The goal is an electron affinity of 5.2 eV, within 0.1 eV, among 16 single layers. Each candidate is calculated in turn, using LDA in CP2K 2026.2. Structural relaxation was done separately, with PBE+D3(BJ). For each candidate, the band gap from earlier calculations is as follows.

| candidate | band gap (eV) |
|---|---|
| In3TeSeS | 1.383 |
| MgCdI4 | 2.228 |
| Bi3SbTe6 | 0.855 |
| GaS | 2.181 |
| Ga3SeS2 | 1.966 |
| YCl3 | 4.759 |
| CuSiO3 | 0.793 |
| MnBi2Te4 | 0.671 |
| CrGeTe3 | 0.277 |
| CaMg2I6 | 3.523 |
| AgSO3F | 2.134 |
| ZrSe2 | 0.313 |
| ZrBrN | 1.567 |
| Bi4Sb2Te9 | 0.794 |
| V2O5 | 2.014 |
| NiI2 | 0.150 |

Guiding the search is a trend seen earlier in single layers, whose members with a larger band gap mostly show a smaller electron affinity.

For AgSO3F, the first candidate, the result is 4.9 eV.

Too low. Moving to a smaller band gap, we try ZrBrN (1.567 eV) and get 5.1 eV.

This crystal is the one sought, so the search ends after two runs.